Search over biaxial strain in the (111) plane for a set mean nearest-neighbour distance in Ni3Ge (Cu3Au type)

Question: which biaxial strain in the (111) plane brings the mean nearest-neighbour distance of Ni3Ge (Cu3Au type) to 2.428 Å, within 0.006 Å? Method: LDA in SIESTA 5.4.2. The choice of setting is limited to -4.5, -3, -1.5 and 0 %.

At 0 %, the first result is 2.469 Å.

So far the result is too high. Since stretching a crystal usually moves its atoms apart, the search moves to -1.5 %. The value there is 2.432 Å.

That is within the allowed distance from 2.428 Å. The search is complete.